For InP (zinc blende), we look for the biaxial strain in the (001) plane that brings the minimum direct gap to 0.68 eV, allowing a tolerance of 0.01 eV. Each run is a PBE calculation in Elk 10.4.9. All structures had first been relaxed with PBEsol, and the calculations were then done on those structures. For this question, results are available only for -1.2, 0, +1.2 and +2.4 %.

Our starting point is 0 %. There the result is 0.66 eV. We are too low so far, but one point alone does not show the direction. A run at -1.2 % gives 0.68 eV. This is within the tolerance, so the search ends here.